Here is the question. At which share of Zn replaced by Be does the density of ZnS (zinc blende) reach 4.2 g/cm³, within 0.1 g/cm³? We answer it with PBEsol calculations in VASP. There are runs at 0, 25, 50, 75 and 100 %. Those are the only settings we can use.

At 25 %, the first run gives 3.9 g/cm³.

The result is too low. We need a second point to see the trend. At 75 % we get 3.0 g/cm³.

Draw a straight line through the last two runs. It hits the target at about 8 %. The nearest setting we can use is 0 %, and it gives 4.2 g/cm³.

That result falls inside the tolerance. The search ends here, with three runs in total.